A screen of crystals that contain indium by maximum zone-centre phonon frequency without LO shift

Which of 10 crystals that contain indium had a maximum zone-centre phonon frequency without LO shift of 229 cm⁻¹, within 20 cm⁻¹? The maximum zone-centre phonon frequency without LO shift was calculated for one candidate at a time with PET-OMAD-S in UPET 0.3.1. Before the search, the mean atomic mass was on hand for all candidates:

```
candidate           mean atomic mass (u)
TaInNi2 (Heusler)                  103.3
InCdS2Br (C2/m)                     74.3
AlGaIn2Sb4 (Pmm2)                  101.7
Ga3In3Sb5P (Cm)                     99.5
ScAl2In3N6 (Cm)                     44.0
LiGaInPt (F-43m)                    96.6
YAlInSb3 (I4mm)                     99.3
InAsO4 (I4_1/a)                     42.3
Ga2In3As2P3 (Imm2)                  72.7
Al2In2P3N (Pmm2)                    48.8
```

This rule held for crystals that contain indium in earlier results: those with a higher mean atomic mass mostly had a lower maximum zone-centre phonon frequency without LO shift. It shaped the order of the search.

The calculation for Al2In2P3N, the first candidate, gave 627 cm⁻¹. That was too high, so the next candidate had a higher mean atomic mass: LiGaInPt, with 96.6 u. It gave 318 cm⁻¹. The value was too high, pointing to a higher mean atomic mass. The next candidate, AlGaIn2Sb4 with 101.7 u, gave 296 cm⁻¹. With the result too high, the next pick was TaInNi2, whose mean atomic mass was higher at 103.3 u. It gave 200 cm⁻¹. The search ended without a match. Judging by the results so far and the rule that had guided the search, the crystal we wanted should have had a mean atomic mass between 101.7 u and 103.3 u, yet none of the untried candidates fell in that range. The closest result, after four runs, was that of TaInNi2, at 200 cm⁻¹.